This exercise looks for a maximum zone-centre phonon frequency without LO shift of 918.53 cm⁻¹, within 10.00 cm⁻¹, among 9 crystals that contain oxygen. Candidates are run one after the other with PET-OMAD-S in UPET. Previous calculations provide the mean nearest-neighbour distance of each candidate. The table lists them.

| candidate | mean nearest-neighbour distance (Å) |
|---|---|
| MgZnO2 (Cmmm) | 1.95 |
| WMoO6 (Cmmm) | 1.90 |
| SrZrO3 (cubic perovskite) | 2.23 |
| MoPbO3 (cubic perovskite) | 2.15 |
| K2TaAsO6 (Fm-3m) | 2.06 |
| CsBiO3 (cubic perovskite) | 2.34 |
| MgZn2HgO4 (P3m1) | 1.99 |
| Ga3InO6 (R3) | 1.96 |
| Hf4C3O (Cmmm) | 2.27 |

Within crystals that contain oxygen, earlier results show that the maximum zone-centre phonon frequency without LO shift is mostly lower when the mean nearest-neighbour distance is larger. Candidates are chosen with this in mind. First we calculate CsBiO3: the maximum zone-centre phonon frequency without LO shift is 417.91 cm⁻¹. The value is too low. WMoO6, with a smaller mean nearest-neighbour distance of 1.90 Å, comes next and gives 985.35 cm⁻¹. The last two results, joined by a straight line, point to a mean nearest-neighbour distance near 1.95 Å. Running MgZnO2, whose mean nearest-neighbour distance of 1.95 Å is the nearest among those left, gives 584.07 cm⁻¹. The search ends without a match. Based on the results so far and the search rule, the wanted crystal should have a mean nearest-neighbour distance between 1.90 Å and 1.95 Å, but none of the untried candidates falls in that range. The closest result came from WMoO6, with 985.35 cm⁻¹.